**The strain along [0001] under uniaxial stress required for a target volume per atom in NiSb (NiAs type)**

At which strain along [0001] under uniaxial stress does NiSb (NiAs type) attain a volume per atom of 17.95 Å³, to within 0.02 Å³? This was determined from MACE-MPA-0 calculations performed with MACE. Calculations are available only at the following settings: -2, -1, 0, +1 and +2 %.

An initial calculation at 0 % yields 17.75 Å³.

It is known that stretching a crystal usually gives it more volume. As the value so far was too low, the search moved to +1 %, where the result was 17.85 Å³.

A straight line through the last two runs reaches the target at about +2.0 %. The nearest available setting, +2 %, gives 17.94 Å³.

The tolerance is thus satisfied, and the search terminates after three runs.

The following table gathers the runs described above, arranged in the order in which they were made.

| strain (%) | volume per atom (Å³) |
|---|---|
| 0 | 17.75 |
| 1 | 17.85 |
| 2 | 17.94 |